For 10 crystals of space group C2/m, the aim is to find one with a band gap of 4.043 eV (tolerance 0.200 eV). The band gap was obtained one candidate at a time, using r2SCAN in GPAW.

For each candidate, the mean atomic mass is already available:

```
candidate  mean atomic mass (u)
Pb3TeSe2                 151.19
LuScTi2O7                 38.88
Al2O3                     20.39
In2Ni3Bi2                117.67
Pd2W3Si4                  97.41
YSc5N6                    33.14
NbW6                     170.85
LiAsSe2                   59.95
Mg2Ge3O8                  30.35
Ta3NbC4                   85.47
```

Previous results on crystals of space group C2/m were used as a guide. For these, a higher mean atomic mass has mostly been accompanied by a smaller band gap.

1. The search begins with Al2O3. Its band gap comes out as 5.627 eV.
2. To bring the result down, LiAsSe2 was tried, having a higher mean atomic mass of 59.95 u. It gives 0.507 eV.
3. A straight line through the last two results puts the target at a mean atomic mass of about 32.63 u. Of the remaining candidates, YSc5N6 comes nearest (33.14 u), and it gives 0.400 eV.
4. The rule of thumb fails for YSc5N6, whose result is further from the target. This shows that mean atomic mass is not the whole story, and the search continues. To bring the result up, Mg2Ge3O8 was tried, having a lower mean atomic mass of 30.35 u. It gives 4.079 eV.

The search is complete: Mg2Ge3O8 gives 4.079 eV, after four runs in total.